Screening crystals of four elements for a target maximum zone-centre phonon frequency without LO shift

The aim is to find, among 17 crystals of four elements, a crystal whose maximum zone-centre phonon frequency without LO shift is 849 cm⁻¹, to within 30 cm⁻¹. Candidates are calculated one after the other using MACE-MPA-0+D3(BJ) in MACE.

The bulk modulus of each candidate comes from earlier calculations and is collected in the following table.

| candidate | bulk modulus (GPa) |
|---|---|
| W2Mo2SeS7 (Cm) | 70.93 |
| ZrAl2PbO6 (P4/mmm) | 179.67 |
| Sr2HfPbO6 (P4/m) | 138.65 |
| Si3Ge6SnPb2 (P31m) | 58.91 |
| In2CuAuO4 (C2/m) | 108.44 |
| KLaHf2O6 (P4/mmm) | 178.22 |
| BiSbTe2Se (P2_1/m) | 33.81 |
| Zr4BiSb3O14 (R-3m) | 168.00 |
| Sr3HfSnO7 (I4mm) | 137.54 |
| In2SiGeO7 (Cm) | 126.86 |
| WMoTeSe3 (P2/m) | 57.66 |
| Bi2Sb2Te3Se3 (Pm) | 31.02 |
| Cu2HgSiSe4 (I-4) | 64.86 |
| MgGaInO4 (Imma) | 153.33 |
| Li3AlGa2O6 (C2/m) | 156.26 |
| Ga2In2Bi3As (R3m) | 48.57 |
| ScZn3InO6 (R3m) | 138.57 |

As a guide, earlier results show that crystals of four elements with a higher bulk modulus mostly have a higher maximum zone-centre phonon frequency without LO shift.

1. Starting with Si3Ge6SnPb2, the calculation gives 318 cm⁻¹.
2. That is below the target. Next comes Zr4BiSb3O14, with a higher bulk modulus of 168.00 GPa, and it gives 741 cm⁻¹.
3. Since the result is below the target, a crystal with a higher bulk modulus comes next. ZrAl2PbO6, at 179.67 GPa, gives 850 cm⁻¹.

The answer is ZrAl2PbO6, at 850 cm⁻¹. It took three runs to get there.